**A chosen mean nearest-neighbour distance sought among crystals of three elements**

Calculations with PBEsol in CP2K 2026.2, one candidate at a time, look for a mean nearest-neighbour distance of 1.98 Å within 0.04 Å among 9 crystals of three elements.

Already known mean atomic mass per candidate:

```
candidate,mean atomic mass (u)
AlAgO2 (R-3m),41.71
Ag2HgSn (F-43m),133.76
ScAl3N4 (P3m1),22.74
Zr3HfO8 (C2/m),48.35
LiPd2Sn (Heusler),84.62
TlAuSe2 (I-4m2),139.82
Al2CdSe4 (I-4),68.89
Cs3Bi2Br9 (P-3m1),109.70
LiBiSe3 (R-3c),90.57
```

In earlier results for crystals of three elements, mean atomic masses and mean nearest-neighbour distances mostly rise together: a higher mean atomic mass usually means a larger mean nearest-neighbour distance. This guides the choice.

Starting with Cs3Bi2Br9: mean nearest-neighbour distance 3.07 Å. Above the target, so a lower mean atomic mass is tried next. AlAgO2, at 41.71 u, gives 1.97 Å. This crystal is the one looked for, and the search ends here.